Among 11 films that contain cadmium, we seek one with an electron affinity of 4.04 eV within 0.03 eV. The electron affinity is calculated for one candidate at a time with PBE in Quantum ESPRESSO 7.5. Previously calculated values of the mean nearest-neighbour distance are available for all candidates and are reported in the table that follows.

<table>
<tr><th>candidate</th><th>crystal structure</th><th>film</th><th>mean nearest-neighbour distance (Å)</th></tr>
<tr><td>Y4CdAs4S(11-20)</td><td>R3m</td><td>4.5 Å</td><td>2.7310</td></tr>
<tr><td>ZnCd2Se2S(010)</td><td>Cm</td><td>8.4 Å</td><td>2.4381</td></tr>
<tr><td>MgZnCdTe3(11-20)</td><td>P3m1</td><td>9.1 Å</td><td>2.7144</td></tr>
<tr><td>CdSb(001)</td><td>Pbca</td><td>13.1 Å</td><td>2.8280</td></tr>
<tr><td>CaCd2As2(11-20)</td><td>P-3m1</td><td>6.7 Å</td><td>2.7686</td></tr>
<tr><td>ZnCd2Hg2Te5(11-20)</td><td>R3m</td><td>6.9 Å</td><td>2.7703</td></tr>
<tr><td>Zn2CdHgS4(11-20)</td><td>P3m1</td><td>8.0 Å</td><td>2.3779</td></tr>
<tr><td>CdTe(110)</td><td>zinc blende</td><td>4.7 Å</td><td>2.7887</td></tr>
<tr><td>Cd4Se3S(010)</td><td>Cm</td><td>8.7 Å</td><td>2.5811</td></tr>
<tr><td>Zn3CdO4(11-20)</td><td>P3m1</td><td>6.7 Å</td><td>1.9564</td></tr>
<tr><td>Cd3TeSeS(100)</td><td>Imm2</td><td>4.4 Å</td><td>2.5792</td></tr>
</table>

Among films that contain cadmium, previous calculations indicate that a larger mean nearest-neighbour distance generally accompanies a smaller electron affinity, and the selection is made accordingly.

The initial candidate, ZnCd2Se2S(010), returns an electron affinity of 4.25 eV. The result being too high, the search proceeds to Cd4Se3S(010), whose mean nearest-neighbour distance of 2.5811 Å is larger. It returns 4.32 eV. For Cd4Se3S(010), the value departed from the target against expectation, so the mean nearest-neighbour distance alone does not determine the outcome. The search proceeds nonetheless. With the result too high, ZnCd2Hg2Te5(11-20) is selected for its larger mean nearest-neighbour distance (2.7703 Å). Its calculated value is 4.04 eV. This identifies the crystal sought, and no further candidates need to be examined.